Target: a minimum direct gap of 2.941 eV ± 0.100 eV, sought among 11 crystals that contain hydrogen. Each candidate is a separate r2SCAN+D3(BJ) calculation in GPAW.

The candidates and their previously known mean atomic mass are listed here.

| candidate | structure | mean atomic mass (u) |
|---|---|---|
| KMgBiH6 | P3m1 | 30.9 |
| HSe | P4_12_12 | 40.0 |
| HS | P4_12_12 | 16.5 |
| ZnH2O2 | P-3m1 | 19.9 |
| HO | P4_12_12 | 8.5 |
| TeH3CCl3 | P2_1/c | 31.1 |
| H2O | I4_1/amd | 6.0 |
| Si2H2O3 | R-3 | 15.2 |
| TeH2O3 | P1 | 29.6 |
| PHF2 | P2_12_12_1 | 17.5 |
| SnH4N2F2 | C2/m | 21.0 |

For crystals that contain hydrogen, earlier results link a higher mean atomic mass to a smaller minimum direct gap in most cases, so candidates were chosen with this in mind.

A first calculation for ZnH2O2 returns 3.449 eV. As the result exceeds the target, the next candidate has a higher mean atomic mass. SnH4N2F2 (21.0 u) yields 3.891 eV. SnH4N2F2 did not follow the expected tendency and moved away from the target, so mean atomic mass is only a partial guide. Further candidates follow. With the result too high, the next choice is TeH2O3, which has a higher mean atomic mass (29.6 u). The calculation gives 4.242 eV. The result for TeH2O3 moved away from the target, against the rule of thumb, so mean atomic mass does not decide the matter on its own. The search continues. To bring the value down, a candidate with a higher mean atomic mass is needed. HSe, whose mean atomic mass is 40.0 u, gives 2.990 eV. The search ends with this crystal, whose result is within the tolerance.